### Finding a crystal with a chosen ionisation energy among films that contain indium

The task is to find a crystal with an ionisation energy of 5.30 eV among 12 films that contain indium. A result within 0.04 eV counts. We run HSE06+D3(BJ) in VASP, one candidate at a time. Keep in mind where the structures come from. They were relaxed earlier with r2SCAN. We already know the band gap of every candidate from earlier calculations. Here they are.

| candidate | crystal structure | film | band gap (eV) |
|---|---|---|---|
| In3Sb2As(100) | I-4m2 | 9.0 Å | 1.21 |
| In3AsPN(010) | Cm | 8.1 Å | 1.57 |
| GaIn2Sb2As(010) | Imm2 | 13.3 Å | 0.64 |
| InGaZnO4(11-20) | R3m | 8.3 Å | 2.97 |
| In3P2N(11-20) | P3m1 | 7.9 Å | 1.46 |
| In2SbP(11-20) | P3m1 | 4.4 Å | 2.28 |
| Ga3In2As4P(11-20) | R3m | 6.1 Å | 1.00 |
| AlIn2SbAs2(100) | Imm2 | 6.5 Å | 0.90 |
| InAs(10-10) | wurtzite | 3.7 Å | 2.09 |
| Al2GaIn2P5(11-20) | R3m | 6.0 Å | 1.31 |
| Al2InSb2As(010) | Cm | 8.7 Å | 1.56 |
| GaIn2SbAs2(010) | Imm2 | 6.4 Å | 0.78 |

We can use a trend seen in films that contain indium. Those with a larger band gap mostly have a higher ionisation energy. The first candidate is GaIn2SbAs2(010). Its ionisation energy comes out at 4.86 eV. To bring the value up, the next candidate has a larger band gap: Al2GaIn2P5(11-20) (1.31 eV). The result is 5.92 eV. From a straight line through the last two results, we expect the target near a band gap of 1.00 eV. Among those left, Ga3In2As4P(11-20) is nearest, with 1.00 eV. There we get 5.45 eV. A linear estimate gives a band gap of about 0.90 eV. We choose AlIn2SbAs2(100), whose band gap of 0.90 eV is the closest remaining. The calculation gives 5.27 eV. We have found the crystal we were looking for. The search is over.